# A search over the strain along [100] under uniaxial stress for a given uniaxial stress of B3AsP2 (I-4m2)

The exercise asked at which strain along [100] under uniaxial stress the uniaxial stress of B3AsP2 (I-4m2) reached 1.71 GPa, within 0.30 GPa. Calculations with GFN1-xTB in tblite were used to answer it. Runs could be carried out only at -1, -0.5, +0.5 and +1 %, so the search was restricted to these settings.

At −1 %, the first calculation gave −3.36 GPa. Given a value that was too low, and given that more stretching needs more tensile stress, the search moved to +0.5 %. The calculation returned 1.60 GPa. With the result inside the tolerance around the target of 1.71 GPa, the search finished after two runs.